This search goes through 13 crystals of three elements looking for an effective hole mass of 0.8 mₑ, within 0.1 mₑ. We run r2SCAN in GPAW on one candidate at a time.

We already have the minimum direct gap for all candidates from earlier work, as follows.

| candidate | structure | minimum direct gap (eV) |
|---|---|---|
| CaCO3 | R-3c | 5.865 |
| CsGaS2 | C2/c | 3.774 |
| AlIn7P8 | P-42m | 1.324 |
| ZrAl2O5 | Cmcm | 5.466 |
| AlCuTe2 | Pmn2_1 | 0.540 |
| Al5BN6 | P3m1 | 4.702 |
| Nb2Pd3S8 | Pbam | 0.979 |
| In2SnF6 | Fm-3m | 3.507 |
| HfSnO4 | P-4m2 | 2.825 |
| Na2TaO3 | C2/m | 1.214 |
| RbTaN2 | R-3m | 2.119 |
| Sc2H2C | I-4m2 | 1.773 |
| YSc4N5 | I4/m | 1.028 |

Earlier results for crystals of three elements show that those with a larger minimum direct gap mostly have a larger effective hole mass. We use this to guide the choice. Starting with ZrAl2O5, we get an effective hole mass of 1.2 mₑ. The result is above the target, so the next pick has a smaller minimum direct gap. That is Al5BN6, with 4.702 eV, and it gives 0.8 mₑ. This is the one we were looking for, found after two runs.